**Adjustment of biaxial strain in the (001) plane to reach a specified band gap for TiBi2S6 (Fdd2)**

For TiBi2S6 (Fdd2), the biaxial strain in the (001) plane yielding a band gap of 1.08 eV to within 0.01 eV is sought. PW91 calculations with VASP are used for this purpose. All calculations were carried out on structures previously relaxed with PBE. Runs could be performed at -1.5, -0.75, 0, +0.75 and +1.5 % only.

A value of 1.12 eV results from the initial calculation at -0.75 %. A value above the target is obtained, so a second point is required to establish the trend. At 0 %, 1.13 eV results. Since the previous step increased the deviation, a run on the opposite side, at -1.5 %, is performed and gives 1.08 eV. With this value, the target of 1.08 eV is reached within the tolerance after three runs, and the search was stopped.